**Search over biaxial strain in the (111) plane for a set density in BP (zinc blende)**

Question: which biaxial strain in the (111) plane brings the density of BP (zinc blende) to 3.23 g/cm³, within 0.01 g/cm³? Method: SOGGA in VASP. Only -3.6, -2.4, -1.2 and 0 % can be used as settings.

First run: 3.03 g/cm³ at 0 %. The last result was too low. The choice of the next setting follows from the fact that stretching a crystal usually lowers its density. That setting is −1.2 %. It yields 3.09 g/cm³.

The next setting comes from a straight line through the last two runs, which gives about −4.0 %. The nearest available choice is −3.6 %. The run there gives 3.23 g/cm³. This is within the tolerance of the target. The search ends.